Calculations at the HSE06 level in VASP were used to locate the pressure at which ScAlGa2N4 (P3m1) attains a band gap of 4.18 eV, to within 0.03 eV. Prior to these calculations, all structures were relaxed with PBE. Runs can be carried out only at 0, 4, 8 and 16 GPa, with no intermediate settings.

A first calculation at 0 GPa gives a value of 3.55 eV. With the first run placed at one end of the range of settings and its result too low, all remaining candidates lie on a single side. Among them, 8 GPa comes next, and it gives 3.89 eV. A straight line through the last two runs reaches the target at about 14.8 GPa. The nearest available setting is 16 GPa, which gives 4.17 eV. This value is within the tolerance, so the search ends after three runs.